The question is which of 16 crystals of three elements reaches a transverse speed of sound of 1.490 km/s, within 0.100 km/s. Candidates are calculated one after another using PET-MAD-S 1.6 in UPET. Earlier calculations give the mean nearest-neighbour distance of every candidate:

| candidate | structure | mean nearest-neighbour distance (Å) |
|---|---|---|
| Zn5Te2Se3 | Imm2 | 2.490 |
| Ca3La3Pb2 | R-3m | 3.555 |
| GePb2C | Cm | 2.437 |
| TaNbN2 | P-6m2 | 2.204 |
| Al2PN | P3m1 | 2.022 |
| Ga2InP3 | P3m1 | 2.387 |
| ZrRu3N4 | C2/m | 2.136 |
| Cd8Se5S3 | C2/m | 2.768 |
| CdHgS2 | Pmn2_1 | 2.549 |
| Mo2P3F3 | Cmmm | 2.144 |
| Si12Ge3Sn | Cm | 2.376 |
| HfPtSi | half-Heusler | 2.626 |
| Cu2AgPt | I4/mmm | 2.652 |
| ZrSiO | P4/nmm | 2.242 |
| Nb3Mo2N5 | R-3m | 2.171 |
| ZnAg6Sn | Pmm2 | 2.867 |

Earlier results for crystals of three elements show that those with a larger mean nearest-neighbour distance mostly have a lower transverse speed of sound. This guides the choice. The first candidate is Ga2InP3. Its transverse speed of sound comes out as 3.087 km/s. That is too high, so the next candidate should have a larger mean nearest-neighbour distance: ZnAg6Sn, with 2.867 Å, which gives 1.534 km/s. Found after two runs: this crystal is within the tolerance of the target value.